So, for Mo2B (I4/mcm): which biaxial strain in the (001) plane brings its density to 9.17 g/cm³, to within 0.01 g/cm³? We'll work it out with PET-OMat-S, using UPET 0.3.1. Keep in mind that the choices are -0.5, 0, +0.5 and +1 %. We can't do a run at any other setting.

The first run, at +0.5 %, gives 9.14 g/cm³.

We know that stretching a crystal usually lowers its density. With the current value too low, the sensible next step is −0.5 %, and that gives 9.22 g/cm³.

A straight line through the last two runs hits the target at about +0.13 %. The nearest setting we can use is 0 %, which gives 9.18 g/cm³.

That lands inside the tolerance around the target of 9.17 g/cm³, so we stop.